Finding a crystal with a wanted elastic constant C33 among crystals of space group P4/mmm that contain gallium

An elastic constant C33 of 192.0 GPa, within 10.0 GPa, is wanted from one of 15 crystals of space group P4/mmm that contain gallium. Calculations with r2SCAN in the unnamed code test the candidates one after another. Each candidate's formation energy, taken from earlier calculations:

<table>
<tr><th>candidate</th><th>formation energy (eV/atom)</th></tr>
<tr><td>GaPd5P</td><td>−0.59</td></tr>
<tr><td>Ba2GaSbO6</td><td>−2.39</td></tr>
<tr><td>GaAlAs2</td><td>−0.15</td></tr>
<tr><td>GaInS2</td><td>−0.49</td></tr>
<tr><td>HfZn2Ga</td><td>−0.38</td></tr>
<tr><td>ScAl2GaSb4</td><td>−0.19</td></tr>
<tr><td>GaRh5P</td><td>−0.46</td></tr>
<tr><td>ScGaN2</td><td>−1.09</td></tr>
<tr><td>GaNi5P</td><td>−0.45</td></tr>
<tr><td>Lu2Ga8Cu</td><td>−0.38</td></tr>
<tr><td>Ta3GaRu2</td><td>−0.27</td></tr>
<tr><td>ScAl2GaN4</td><td>−1.21</td></tr>
<tr><td>GaAlN2</td><td>−0.78</td></tr>
<tr><td>YGaN2</td><td>−0.79</td></tr>
<tr><td>Al4GaCo5</td><td>−0.47</td></tr>
</table>

A guide for crystals of space group P4/mmm that contain gallium: when the formation energy is higher, the elastic constant C33 is mostly lower. Earlier results show this.

1. The first calculation, for Al4GaCo5, gives an elastic constant C33 of 332.9 GPa.
2. That is too high. So we take a crystal with a higher formation energy: GaAlAs2, at −0.15 eV/atom. It gives 148.3 GPa.
3. The result falls short of the target, so a lower formation energy is needed. HfZn2Ga has −0.38 eV/atom and gives 193.2 GPa.

The target was 192.0 GPa, and this crystal meets it. We stop after three runs.